Exercise: which of 14 crystals of space group I-4 that contain oxygen has a band gap of 2.8 eV, within 0.1 eV? The band gap is calculated with PBEsol in the unnamed code, one candidate at a time.

From earlier calculations, each candidate has a known mean nearest-neighbour distance. The table gives them.

```
candidate	mean nearest-neighbour distance (Å)
SiGeO4	1.649
Sc2TaVO8	1.868
BeSO4	1.504
SrCaAu4O8	2.072
AgAuRe2O8	1.858
Zn4SiSnO8	1.835
SrCaTiPtO6	2.052
ZrHfSi2O8	1.737
YV2InO8	1.819
Cu4SiGeO8	1.771
Sc2TaBiO8	2.002
Cd4SiGeO8	1.847
BeTeO4	1.659
MgZn4O5	1.969
```

Among crystals of space group I-4 that contain oxygen, a larger mean nearest-neighbour distance mostly goes with a smaller band gap. This is known from earlier results, and it guides our choice. For SiGeO4, the first candidate, we get 4.7 eV. The value exceeds the target. Next is YV2InO8, with a larger mean nearest-neighbour distance, namely 1.819 Å. The calculation gives 2.0 eV. The last two results define a straight line. On it, the target falls at a mean nearest-neighbour distance of about 1.769 Å. Cu4SiGeO8 comes closest, with 1.771 Å, and gives 0.0 eV. For Cu4SiGeO8 the value moved the wrong way. The rule of thumb fails here. The mean nearest-neighbour distance alone does not decide the result. We continue. We are too low. A crystal with a smaller mean nearest-neighbour distance should help. BeTeO4 has 1.659 Å and gives 2.8 eV. This crystal meets the target of 2.8 eV. We stop after four runs.